Calculations with PBEsol in SIESTA were run to find the biaxial strain in its plane that brought the maximum zone-centre phonon frequency without LO shift of TaS2 (single layer) to 370 cm⁻¹ within 1 cm⁻¹. The available runs covered 0, +0.75, +1.5 and +3 %, and nothing in between or beyond.

The starting point was 0 %. The result was 374 cm⁻¹. The initial setting was at one end of the range, and the result was too high. All remaining candidates lay on one side of it. The next run used +0.75 % and gave 370 cm⁻¹. The tolerance was met, and the search ended here.